Calculations at the PET-OMAD-S level with UPET 0.3.1 were used to find the share of Se replaced by S for which the lattice parameter a of GeSe (single layer) equals 3.7015 Å to within 0.0090 Å. Runs can be performed only at the settings 0, 25, 50, 75 and 100 %, and no intermediate values are accessible.

The first calculation, performed at 25 %, yielded 3.8479 Å. The first result is above the target, so a second point at 50 % was calculated to find the direction of change. A value of 3.7994 Å was obtained. As the target had not yet been reached, the setting was moved further to 75 %, where 3.7454 Å was obtained. A linear estimate from the previous two runs suggests 95 %. Accordingly, 100 % was chosen as the nearest available setting, yielding 3.6983 Å. The deviation from the target of 3.7015 Å is smaller than the tolerance, and the search was stopped at this point.

For reference, the runs discussed above are tabulated below in the order in which they were made.

| share replaced (%) | a (Å) |
|---|---|
| 25 | 3.8479 |
| 50 | 3.7994 |
| 75 | 3.7454 |
| 100 | 3.6983 |